## Identifying, among crystals that contain tantalum, a crystal with the required longitudinal speed of sound

Among 14 crystals that contain tantalum, we seek one whose longitudinal speed of sound is 7.512 km/s within 0.090 km/s, calculating candidates one by one with PET-OMat-S in UPET 0.3.1. Previous calculations provide the volume per atom for all of the candidates. These values are given below.

```
candidate,structure,volume per atom (Å³)
Zr2TaC,P6_3/mmc,17.24
Ta3Co2NiSi3,P3m1,15.18
TaWO5,Amm2,14.21
TaCrN2,Pmm2,9.58
TaW4,C2/m,16.50
TaVO4,P2_1/c,11.58
HfTaSi2,R-3m,18.04
Ta3Nb3C2N4,C2,11.85
TaNb3P4,C2/m,16.53
TaAl2SbO8,Cm,12.13
TaCrO4,Cmmm,11.29
TaVNi6,P2_1/m,11.74
HfTaWC3,I4mm,11.35
TaNb2CN2,P3m1,11.26
```

Earlier results for crystals that contain tantalum show that those with a larger volume per atom mostly have a lower longitudinal speed of sound, and this guides the choice of candidate. We begin with TaAl2SbO8, which gives 7.069 km/s. The value lies below the target, and TaNb2CN2, whose volume per atom of 11.26 Å³ is smaller, is tried next. The result is 7.472 km/s. The target of 7.512 km/s is matched to within the tolerance, and the search among the crystals stops here.